## Al2GaInP4 (P-4m2): reaching a target lattice parameter c by varying the share of P replaced by Bi

The lattice parameter c of Al2GaInP4 (P-4m2) depends on the share of P replaced by Bi. We look for the share of P replaced by Bi that gives 11.34 Å, within 0.02 Å. For this we run GFN1-xTB calculations in tblite 0.8.0. The runs are limited to 0, 6.25, 12.5 and 25 %.

At 12.5 %, the first run gives 11.49 Å. We are above the target. With one run, the trend is unknown. The next run is at 25 % and gives 11.63 Å. The last change made things worse. The next setting is 6.25 %, on the opposite side. It yields 11.37 Å. The result moved toward the target and stopped short. The next setting is 0 %, further on. It yields 11.29 Å. Here the target of 11.34 Å lies between two neighbouring settings, 0 % and 6.25 %. Neither of their results is within the tolerance. Of the two, 6.25 % comes closest, at 11.37 Å. Interpolating linearly, the target would be met at about 3.9 %.